Which biaxial strain in the (001) plane brings the density of ZrTaPb2O6 (P4/mmm) to 9.77 g/cm³, within 0.01 g/cm³, can be answered with PBEsol calculations in Quantum ESPRESSO 7.5, and that is what was done here. Only -2.25, -1.5, -0.75 and 0 % are available as settings for the runs.

Starting at 0 %, the calculation yields 9.47 g/cm³. At this point the result is too low. We know that stretching a crystal usually lowers its density, so the search moves to -0.75 %, and that run gives 9.57 g/cm³. Drawing a straight line through the two most recent points puts the target near -2.25 %, so the next run is at -2.25 %, the closest setting available, and it yields 9.77 g/cm³. That is within the tolerance of the target, so the search stops here.